### Controlling the bulk modulus of CdF2 (fluorite) through the share of Cd replaced by Ba

The aim was to find the share of Cd replaced by Ba at which the bulk modulus of CdF2 (fluorite) reached 71.60 GPa within 2.00 GPa. This was determined from PBEsol calculations in VASP 6.6.1. The grid of settings comprised 0, 25, 75 and 100 % only.

Starting at 25 %, we obtained 93.28 GPa. A second run was needed to determine the direction, because the value was too high. At 100 % it gave 62.44 GPa.

According to a linear estimate based on the last two runs, the target lay at about 78 %. The next run was therefore made at 75 %, giving 71.10 GPa. This met the target: at 75 %, the value was 71.10 GPa, after three runs in total.